Matching a wanted Debye temperature within crystals of space group P3m1

This search looks among 12 crystals of space group P3m1 for one whose Debye temperature is 225 K within 10 K, calculating candidates one by one with r2SCAN in the unnamed plane-wave code. The mean nearest-neighbour distance of each candidate is known from earlier calculations and is listed in the following table.

```
candidate,mean nearest-neighbour distance (Å)
TaNbMo,2.77
AlNiRh,2.47
GaAlAs2,2.45
In3AsP2,2.57
ZrHfCN,2.30
Ca2CdHgS4,2.60
TiWC,2.12
YScInN3,2.32
AlGa2AsP2,2.38
AlCuIr,2.54
In6Sb3As2P,2.69
Al3CuAg,2.50
```

Since earlier results for crystals of space group P3m1 show a larger mean nearest-neighbour distance mostly accompanying a lower Debye temperature, the search among them relied on this tendency. For the first candidate, GaAlAs2, the calculation gives 370 K. This is too high, so a crystal with a larger mean nearest-neighbour distance comes next: In6Sb3As2P, whose mean nearest-neighbour distance is 2.69 Å. It gives 224 K. This is the crystal that was sought, and the search ends here.